A density of 9.768 g/cm³, within 0.006 g/cm³, is targeted for Cu2Ag3PdSn2 (Pm) by varying the biaxial strain in the (100) plane. All runs were made in UPET 0.3.1 with PET-MAD-S 1.6. Calculations can be carried out at -1, -0.5, 0, +0.5 and +1 % only.

The initial run was done at 0 % and yields 9.808 g/cm³. The value so far is too high. Since stretching a crystal usually lowers its density, the next run uses +1 %, which gives 9.733 g/cm³. The linear estimate based on the last two points is about +0.53 %. Since +0.5 % is the nearest setting that can be used, it was run next and yields 9.768 g/cm³. The result is close enough to the target of 9.768 g/cm³, and three runs were needed in total.